The aim was a volume per atom of 29.495 Å³ for Sb4As3I3 (C2/m), within 0.040 Å³, by varying the biaxial strain in the (001) plane. Calculations used LDA in CP2K. Only -2, -1, 0, +1 and +2 % are available as settings for the runs.

A first calculation at 0 % yields 29.299 Å³. It is known that stretching a crystal usually gives it more volume. The result so far was too low, so the next setting was +2 %. This gave 29.740 Å³. A straight line through the last two runs reaches the target at about +0.9 %. The nearest available setting is +1 %, which gives 29.517 Å³. This meets the target within the tolerance. The search required three runs.